Finding the biaxial strain in the (001) plane that gives NaHO (P2_1/m) a chosen strain normal to the plane

This section finds the biaxial strain in the (001) plane at which NaHO (P2_1/m) has a strain normal to the plane of 1.06 %, within 0.10 %. The runs use PBEsol in the unnamed code. Runs are available only at -2, -1, +1 and +2 %.

A first run is made at +2 %. The result is -1.06 %. The result so far is too low. Since a crystal that is stretched in a plane usually gets thinner across it, the next setting is +1 %. It gives -0.56 %. A straight line through the last two runs reaches the target at about -2.2 %. The nearest setting available is -2 %. It gives 1.10 %. With this, the target is reached. Three runs were needed in total.